### A search among crystals of space group Imm2 for a given effective hole mass

To find a crystal among 11 crystals of space group Imm2 whose effective hole mass equals 2.41 mₑ within 0.09 mₑ, we calculated the effective hole mass candidate by candidate using r2SCAN in VASP 6.6.1. For each candidate, the band gap obtained in earlier calculations is given in the table below.

| candidate | band gap (eV) |
|---|---|
| AlGa4Sb5 | 0.7 |
| Mg3Te2Se | 2.8 |
| Si3Sn2O10 | 3.9 |
| Zn3Te2Se | 1.6 |
| MgCdHgTe3 | 1.0 |
| MgAl2Ga2CdO8 | 3.5 |
| GaB2P3 | 0.7 |
| Al3Sb2As | 1.3 |
| Zn5SeS4 | 2.4 |
| Al2GaB2As5 | 0.7 |
| Al2GaSb3 | 1.1 |

Since earlier results for crystals of space group Imm2 show that a larger effective hole mass is mostly found where the band gap is larger, the search was directed accordingly.

The initial calculation, for AlGa4Sb5, gives 0.09 mₑ. As the value lies below the target, the search continued with MgAl2Ga2CdO8, which has a larger band gap of 3.5 eV and gives 2.43 mₑ. This candidate is accordingly the crystal in question, which brought the search to an end.